The question was at which pressure the entropy at 298 K of AlRh (CsCl type) would come to 23.90 J/(K·mol of atoms), with a tolerance of 0.06 J/(K·mol of atoms). Calculations with PBEsol in VASP were used to answer it. Only the settings 0, 1.5, 3 and 6 GPa were accessible to the calculations.

The search began with a run at 0 GPa and a result of 25.05 J/(K·mol of atoms). The opening run sat at one end of the range of settings, and its result was too high. That left settings on one side only, and the run at 3 GPa that followed gave 24.47 J/(K·mol of atoms).

A linear estimate from the last two runs put the target at about 5.9 GPa, so we ran at 6 GPa, the closest setting available. It gave 23.93 J/(K·mol of atoms). At 6 GPa, the value of 23.93 J/(K·mol of atoms) met the target of 23.90 J/(K·mol of atoms). In total, three runs were needed.